**The minimum direct gap of Ga2In4Se5S (single layer) as a function of the biaxial strain in its plane**

Calculations with PBE+D3 in GPAW 26.7.0 are used to find a biaxial strain in its plane for Ga2In4Se5S (single layer). At that setting, the minimum direct gap should equal 1.89 eV within 0.03 eV. The geometries were not relaxed with the same method. They had been relaxed with PBEsol in advance. The choice of setting is limited. A run can be made at -1.5, -0.75, 0, +0.75 and +1.5 % only.

A first calculation at -0.75 % yields 2.06 eV. The value is too high, but one run gives no direction. A further run at 0 % is needed. It yields 1.91 eV. This lies within the tolerance of the target, so the search ends.